Among 11 crystals of three elements, one with an effective hole mass of 1.347 mₑ (tolerance 0.080 mₑ) is sought. Each candidate is calculated in turn with WC in ABINIT. All structures had been relaxed with r2SCAN first.

From earlier calculations, the candidates have the following minimum direct gaps.

| candidate | structure | minimum direct gap (eV) |
|---|---|---|
| ScInN2 | Pmn2_1 | 1.571 |
| Ga2BP3 | Imm2 | 1.110 |
| CsAu3S2 | P-3m1 | 2.181 |
| MgZn3O4 | P3m1 | 1.107 |
| Si3SnO8 | C2/m | 3.390 |
| CsCu3S2 | P-3m1 | 1.671 |
| YTaO4 | P-4m2 | 2.792 |
| HfSnO3 | cubic perovskite | 1.718 |
| HfSiO4 | P-42_1m | 3.068 |
| KPbCl3 | cubic perovskite | 1.946 |
| CsLi3S2 | P-3m1 | 2.822 |

In earlier results for crystals of three elements, minimum direct gaps and effective hole masses mostly rise together, a larger minimum direct gap going with a larger effective hole mass. This guides the choice.

The first candidate is HfSnO3, with an effective hole mass of 0.383 mₑ. Too low. Next is YTaO4, whose minimum direct gap is larger (2.792 eV). Result: 1.362 mₑ. This crystal is therefore the answer, found after two runs.